Here the task is to pick, out of 13 crystals of three elements, one whose maximum zone-centre phonon frequency without LO shift is 632 cm⁻¹, within 30 cm⁻¹. Each candidate is run separately with SevenNet-0 in SevenNet 0.13.0.

Based on earlier calculations, the candidates have the following volume per atom:

\begin{tabular}{lrr}
\hline
candidate & structure & volume per atom (Å³) \\
\hline
AlGa4P5 & Cm & 20.878 \\
Ge5SnN8 & F-43m & 10.895 \\
Cs3PBr6 & Fm-3m & 42.193 \\
Fe2CoNi5 & Pmmm & 11.054 \\
SrVBi2 & I4/mmm & 29.932 \\
NbNF & Pmn2\_1 & 13.293 \\
HfTiN2 & P4/mmm & 10.737 \\
SiCO4 & P6\_3 & 11.972 \\
CeSnO4 & C2/c & 13.378 \\
MgSb2O6 & P-42\_1m & 11.993 \\
ZnGeN2 & R3m & 11.947 \\
ZnGeP2 & I-42d & 20.507 \\
GaPt2W & Heusler & 15.978 \\
\hline
\end{tabular}

Earlier results for crystals of three elements show that those with a larger volume per atom mostly have a lower maximum zone-centre phonon frequency without LO shift, which helps guide the choice.

For ZnGeN2, the first candidate, the calculation gives 741 cm⁻¹. To bring the value down, GaPt2W is next, as its volume per atom is larger (15.978 Å³). The result is 135 cm⁻¹. Drawing a straight line through the last two points, the target sits near a volume per atom of 12.672 Å³. The closest remaining candidate is NbNF at 13.293 Å³, which gives 694 cm⁻¹. A straight line through the last two results puts the target at a volume per atom of about 13.591 Å³. Of those left, CeSnO4 comes nearest (13.378 Å³), and it gives 615 cm⁻¹. This crystal matches 632 cm⁻¹ within tolerance, which ends the search.